The question addressed here is which of 12 crystals that contain aluminium reaches a formation energy of -0.9628 eV/atom, with a tolerance of 0.0300 eV/atom. It is answered by calculating the formation energy with PET-OMat-S in UPET 0.3.1, candidate by candidate.

The table below shows the mean nearest-neighbour distance of each candidate, as obtained in earlier calculations.

| candidate | mean nearest-neighbour distance (Å) |
|---|---|
| Y2Al4GaInN8 (C2/m) | 2.1208 |
| Al4AuPt (Cccm) | 2.6481 |
| Ti4Al2CN (P-3m1) | 2.2853 |
| TaAlRu2 (P4/mmm) | 2.6738 |
| AlNi (P2_13) | 2.4072 |
| Al3Ni5Ge2 (P4/mmm) | 2.5180 |
| HfAlC2 (P4/mmm) | 2.2144 |
| Al5Co (R-3c) | 2.7062 |
| AlIn2Sb3 (C222_1) | 2.7627 |
| Y2Sc3AlN6 (C2/m) | 2.2226 |
| MgAl2Cu (Cmcm) | 2.5446 |
| Al6CoPt5 (Cmmm) | 2.5809 |

In earlier results for crystals that contain aluminium, those with a larger mean nearest-neighbour distance have, for the most part, a higher formation energy. The selection of candidates takes this into account.

TaAlRu2 is taken as the starting candidate, and its formation energy is found to be -0.6530 eV/atom. Too high, so Al3Ni5Ge2 is tried next, with a smaller mean nearest-neighbour distance of 2.5180 Å. Its result is -0.4177 eV/atom. Contrary to expectation, Al3Ni5Ge2 gives a value further from the target. The mean nearest-neighbour distance is evidently not the only factor, and the search proceeds. With the value too high, Ti4Al2CN is chosen next for its smaller mean nearest-neighbour distance of 2.2853 Å. The calculation returns -0.9665 eV/atom. The target is reached for Ti4Al2CN, at -0.9665 eV/atom, after three runs in total.